# The effective electron mass of crystals of three elements: a targeted screening

Among 12 crystals of three elements, we seek one whose effective electron mass equals 1.69 mₑ within 0.06 mₑ, evaluating the candidates one after another with AM05 in SIESTA 5.4.2. The crystal structures used here had been relaxed beforehand with a different method, r2SCAN. Earlier calculations provide the minimum direct gap for every candidate, as summarised below.

| candidate | structure | minimum direct gap (eV) |
|---|---|---|
| TiGeO4 | P312 | 3.987 |
| ZnGeP2 | I-42d | 1.442 |
| Ca3SeS2 | P-3m1 | 2.921 |
| Tl2CO3 | C2/m | 2.315 |
| HfZnN2 | I4_1/amd | 1.644 |
| Cd5SeS4 | Cm | 1.060 |
| LaSc3O6 | Imm2 | 3.520 |
| TaSbO5 | I4mm | 2.059 |
| HfSiO4 | P6_3mc | 5.414 |
| Zn5TeSe4 | I-4m2 | 1.189 |
| Sn2TeS3 | C2 | 1.601 |
| In2Ge3O6 | I4/mmm | 0.971 |

Earlier results for crystals of three elements show that those with a larger minimum direct gap mostly have a larger effective electron mass, and this guided the choice of candidates.

The first candidate is TaSbO5, whose effective electron mass comes out as 0.94 mₑ. To raise the result, we choose a crystal with a larger minimum direct gap, TiGeO4 at 3.987 eV, which gives 1.68 mₑ. The search ends with TiGeO4, whose result of 1.68 mₑ meets the target of 1.69 mₑ, after two runs.